I used HSE06@PBE in GPAW to find which of 14 crystals of space group I-42d reaches a band gap of 0.88 eV. The tolerance was 0.20 eV, and each run covered one candidate. The structures were not relaxed with the method used here. That step was done with PBE.

Each candidate's mean atomic mass is already available. I list them below.

```
candidate,mean atomic mass (u)
SiGe2Sn,73
SnS2,61
Si2GeN4,26
Ge2SnN4,46
LiBS2,20
GeSn2N4,52
AgBS2,46
LiInS2,46
LiPN2,16
SiS2,31
AlAgSe2,73
GaAgTe2,108
MgSiN2,20
InAlN2,42
```

Earlier results for crystals of space group I-42d show that those with a higher mean atomic mass mostly have a smaller band gap. I used that to choose among the candidates. I started with LiPN2, which gives 5.11 eV. The result is above the target. I moved to a crystal with a higher mean atomic mass, GaAgTe2 with 108 u. It comes out at 0.91 eV. That matches the target of 0.88 eV. The search ends with this crystal, after two runs.